Among 11 crystals that contain cadmium, we seek one whose minimum direct gap equals 3.71 eV within 0.10 eV. The minimum direct gap is computed with PBEsol in GPAW, for a single candidate per run. All structures come from a preceding relaxation carried out with r2SCAN. Each candidate is listed below with its mean atomic mass, which is known in advance.

```json
[
  {"candidate": "ZnCdHgTe3", "structure": "Cm", "mean atomic mass (u)": 126.9},
  {"candidate": "CsCdBr3", "structure": "P6_3/mmc", "mean atomic mass (u)": 97.0},
  {"candidate": "MgCd2Te2Se", "structure": "Cm", "mean atomic mass (u)": 97.2},
  {"candidate": "CdCO3", "structure": "R-3c", "mean atomic mass (u)": 34.5},
  {"candidate": "MgCdHg2Te4", "structure": "Pmm2", "mean atomic mass (u)": 131.0},
  {"candidate": "ZrCdCu2Se4", "structure": "I-42m", "mean atomic mass (u)": 80.8},
  {"candidate": "ZnCd2HgTe4", "structure": "P3m1", "mean atomic mass (u)": 125.1},
  {"candidate": "CaMg2CdS4", "structure": "Cm", "mean atomic mass (u)": 41.2},
  {"candidate": "MgCdW2O8", "structure": "P2", "mean atomic mass (u)": 52.7},
  {"candidate": "ZnCd3Te2Se2", "structure": "P3m1", "mean atomic mass (u)": 102.0},
  {"candidate": "MgCdHgTe3", "structure": "Imm2", "mean atomic mass (u)": 120.0}
]
```

The choice is guided by earlier results for crystals that contain cadmium. In those, crystals with a higher mean atomic mass mostly show a smaller minimum direct gap. For CsCdBr3, the first candidate, the minimum direct gap is 2.83 eV. The value falls short of the target. A candidate with a lower mean atomic mass is ZrCdCu2Se4 (80.8 u), and its result is 0.79 eV. ZrCdCu2Se4 does not follow the rule of thumb: its result lies further from the target. This shows that the mean atomic mass is not all that matters. The search continues. We are below the target and go to a lower mean atomic mass: the calculation for CdCO3, with a mean atomic mass of 34.5 u, yields 3.65 eV. That meets the target of 3.71 eV, so the search stops with this crystal.